We looked for a crystal among 12 point defects in crystals that contain tellurium whose substitution energy is 3.242 eV, with a tolerance of 0.200 eV. Each candidate was calculated in turn with rev-vdW-DF2 in Quantum ESPRESSO 7.5.

Here are the changes in volume per atom of all the candidates, as found in earlier calculations.

```
candidate    crystal structure                      defect  change in volume (%)
TiPtTe2Se2                  Pm   S-doped, cell of 24 atoms                 -0.61
NbMoTe2Se2                P3m1   V-doped, cell of 24 atoms                 -0.11
GeSb2Te2Se2                R3m  Cd-doped, cell of 28 atoms                 -1.27
W2TeS3                    P3m1  As-doped, cell of 24 atoms                 -0.23
Mo2Te3S                   P3m1   P-doped, cell of 24 atoms                 -0.49
TiMoTe2S2                P-6m2  In-doped, cell of 24 atoms                  4.37
GaGe2SbTe5                P3m1  Mg-doped, cell of 36 atoms                  0.74
WMoTe2SeS                 P3m1  Cl-doped, cell of 24 atoms                 -1.22
WMoTe2S2                  P3m1  Bi-doped, cell of 24 atoms                  4.06
TaMoTe2Se2               P-6m2  Bi-doped, cell of 24 atoms                 -0.42
TaMoTe2S2                P-6m2  Sb-doped, cell of 24 atoms                  5.84
WMoTe3S                   P3m1  Se-doped, cell of 24 atoms                 -0.99
```

For point defects in crystals that contain tellurium, a larger change in volume per atom usually goes along with a higher substitution energy, based on earlier results. This helped us choose the next candidate.

First we calculated As-doped W2TeS3: 1.756 eV.

The value is below the target, so we picked Mg-doped GaGe2SbTe5, which has a larger change in volume per atom (0.74 %). Its result is -1.101 eV.

The result for Mg-doped GaGe2SbTe5 is further from the target than before, which the rule of thumb did not predict. The change in volume per atom is only part of the story, and the search goes on. With the result below the target, Sb-doped TaMoTe2S2 follows, having a change in volume per atom of 5.84 %, which is larger. Its result is 3.207 eV.

That is close enough, so this is the one.